**Crystals that contain mercury: looking for a chosen effective hole mass**

Among 11 crystals that contain mercury I want to find one with an effective hole mass of 0.246 mₑ, within 0.010 mₑ. The effective hole mass is computed with r2SCAN in the unnamed code for one candidate after another.

Earlier calculations give me the band gap for each candidate, as follows.

```
candidate,structure,band gap (eV)
AlGaHgSe4,I-4,1.8
Mg2CdHg2Te5,C222_1,1.0
HgPbTe2,R3m,0.6
Cd2HgSeS2,Cm,0.7
ZnHgSe2,Cm,0.4
ZnHg2Pb3Te6,P3m1,0.5
Mg2CdHg2Te5,C222,1.0
MgZn2HgTe4,P-4m2,1.2
MgHgS2,Cm,1.5
Zn3HgSeS3,R3m,1.5
MgCdHgTe3,Imm2,1.0
```

Within crystals that contain mercury, earlier results point to a trend: the band gap and the effective hole mass mostly increase together. I choose the next candidate with this in mind.

My first choice is Mg2CdHg2Te5 (C222), with a result of 0.229 mₑ. Too low, then. I move to MgZn2HgTe4, whose band gap is larger at 1.2 eV, and get 0.240 mₑ. This is near enough to 0.246 mₑ, and I take this crystal as the one sought.